Search over thickness of a film with (001) faces for the electron affinity of HfO2 (P2_1/c)

At which thickness of a film with (001) faces does the electron affinity of HfO2 (P2_1/c) reach 3.239 eV, within 0.020 eV? Calculations with PBE in the unnamed plane-wave code answer this. The available settings are limited to 5.3, 7.9, 10.6 and 13.2 Å.

The run at 5.3 Å comes first and gives 2.751 eV. With the extreme setting, the first result was too low. The search therefore continued on the one remaining side with 7.9 Å, which gave 2.851 eV. The direction was correct, the step too short. A run at 10.6 Å gives 2.857 eV. Since the target was not yet reached, the search goes further to 13.2 Å, which gives 3.232 eV. This meets the target of 3.239 eV within the tolerance, and the search stops after four runs.